We want the biaxial strain in the (11-20) plane at which the band gap of SiO2 (P6_222) reaches 5.536 eV, within 0.008 eV, and we find it with PBE calculations in GPAW. We can only run calculations at -2, -1, 0, +1 and +2 %, so those are the settings we have to work with.

We start at +1 % and get 5.385 eV. We're below the target, but with a single run we can't tell which direction helps. So we run at 0 % and get 5.464 eV. If we draw a straight line through the last two points, it reaches the target near −0.9 %. We run the closest available setting, −1 %, and get 5.514 eV. The last step helps but doesn't reach the target, so we continue to −2 %. That gives 5.535 eV. We now hit 5.536 eV within the tolerance, which finishes the search after four runs.